Runs with PBE in SIESTA determine the share of As replaced by P at which Al2SbAs (Pmm2) has a lattice parameter b of 12.645 Å, within 0.010 Å. Runs are possible at 0, 33.3, 66.7 and 100 % only.

The initial setting is 0 %, and the result is 12.796 Å.

The first result, from a setting at the end of the range, lies above the target. The remaining settings all lie on one side, and the search picks 66.7 % from them. This run returns 12.645 Å. This result is close enough to 12.645 Å, and the search ends after two runs.